### Finding the right pressure for a chosen lattice parameter c in HfTi3Si4 (Pmmm)

We want the pressure at which HfTi3Si4 (Pmmm) has a lattice parameter c of 8.4056 Å, to within 0.0200 Å, and we find it with PBEsol calculations in VASP. Runs are possible at 0, 2.5, 5 and 7.5 GPa, and at no other settings.

We start at 2.5 GPa and get 8.3601 Å. The value so far is too low. Since pressure usually shortens the lattice parameters, the next setting to try is 0 GPa, which gives 8.4466 Å. Neither 0 GPa nor 2.5 GPa works. These neighbouring settings give results on either side of the target of 8.4056 Å, but both fall outside the tolerance. The best we can do is 0 GPa, which gives 8.4466 Å, while a straight line between the two results crosses the target at about 1.2 GPa.